### Determination of the pressure at which LaLuMgO4 (Aem2) attains a specified lattice parameter b

The lattice parameter b of LaLuMgO4 (Aem2) is to be brought to 5.32 Å, within 0.01 Å, by adjusting the pressure. Each run is a SevenNet-l3i5+D3(BJ) calculation in SevenNet. The available runs are limited to the settings 0, 2, 4 and 6 GPa.

Starting at 4 GPa, one obtains 5.35 Å.

It is known that pressure usually shortens the lattice parameters. With the current value too high, the appropriate next setting is therefore 6 GPa, giving 5.32 Å. That result lies within the tolerance, and the search is complete.